Tuning the lattice parameter c of Al6GaN7 (R3m) through the pressure

Using PBE+D3 in CP2K, we determine the pressure at which Al6GaN7 (R3m) attains a lattice parameter c of 53.18 Å, to within 0.09 Å. We compute this quantity only at 0, 5, 10 and 20 GPa.

A first calculation at 0 GPa gives 53.38 Å. With the current value too high, we turn to 5 GPa, because pressure usually shortens the lattice parameters. This run yields 52.95 Å. Neither 0 GPa nor 5 GPa yields a result within the tolerance, although the target of 53.18 Å lies between them. We report 0 GPa as the closest, with 53.38 Å, and a straight line through both results meets the target at about 2.3 GPa.